At which biaxial strain in the (0001) plane does the volume per atom of TiCrC2 (R-3m) come to 9.02 Å³, within 0.02 Å³? We answer this with calculations using PET-MAD-S 1.6 in UPET. Runs are possible only at -1.6, -0.8, 0, +0.8 and +1.6 %, and the search therefore stays within this set.

We begin with a run at 0 %. It gives 9.15 Å³. So far the value is too high. We know that stretching a crystal usually gives it more volume. The next run therefore uses -0.8 % and returns 9.06 Å³. Not far enough yet. The next run goes on to -1.6 % and returns 8.96 Å³. The search ends without a match. Settings -1.6 % and -0.8 % sit next to each other and their results enclose 9.02 Å³, yet both miss the tolerance. The nearer one is -0.8 % at 9.06 Å³. Interpolating linearly between them gives roughly -1.12 %.